Finding the pressure that gives Al12CuAgIr2 (P3m1) a prescribed change in volume per atom

For Al12CuAgIr2 (P3m1), the change in volume per atom depends on the pressure. The aim is to find the setting that gives -7.29 % within a tolerance of 0.40 %, and PET-MAD-S 1.6 calculations in UPET are used for this. Calculations can be carried out at the following settings only: 5, 10, 15 and 20 GPa.

At 15 GPa, the calculation yields -9.82 %. As the result lies too low and one run gives no direction, a second calculation is carried out at 5 GPa. It yields -4.00 %. A straight-line estimate from the last two runs gives approximately 10.7 GPa. The nearest possible setting, 10 GPa, is taken, and a value of -7.18 % results. This is within the tolerance, and the search is ended.